# The maximum zone-centre phonon frequency without LO shift of crystals of four elements: picking a crystal that meets a target

Here is a search problem. Which of these 11 crystals of four elements has a maximum zone-centre phonon frequency without LO shift of 518 cm⁻¹ to within 20 cm⁻¹? We answer it with CP2K 2026.2 at the revPBE+D3(BJ) level, one candidate after another.

For each candidate, the volume per atom is known from earlier calculations and is shown in the table.

```
candidate,structure,volume per atom (Å³)
AlInSbAs,Pm,28.08
SiGeSn2O8,P2/m,10.55
Ba2Ag2CS,P-6m2,23.47
SnPbSbP,R3m,35.64
CdPbTeSe,P3m1,35.59
AlInBiAs,Pm,29.40
Al2GaInO6,R3,9.91
CdHgSeS,R3m,27.06
Al3In2As3P2,Imm2,23.37
SnPbAsP,R3m,32.21
Zn2Cd3SeS4,R3m,23.17
```

Earlier results for crystals of four elements show that those with a larger volume per atom mostly have a lower maximum zone-centre phonon frequency without LO shift. We use this to guide the choice. The first candidate is CdPbTeSe. Its maximum zone-centre phonon frequency without LO shift comes out as 176 cm⁻¹. This is too low, so a crystal with a smaller volume per atom is chosen next: Zn2Cd3SeS4, with a volume per atom of 23.17 Å³. It gives 332 cm⁻¹. Since the result is too low, SiGeSn2O8 comes next. Its volume per atom of 10.55 Å³ is smaller. The calculation gives 840 cm⁻¹. The search ends without finding a suitable crystal. By our rule and the values computed so far, the volume per atom should lie between 10.55 Å³ and 23.17 Å³, yet none of the remaining candidates falls there. The closest result was for Zn2Cd3SeS4, which gave 332 cm⁻¹.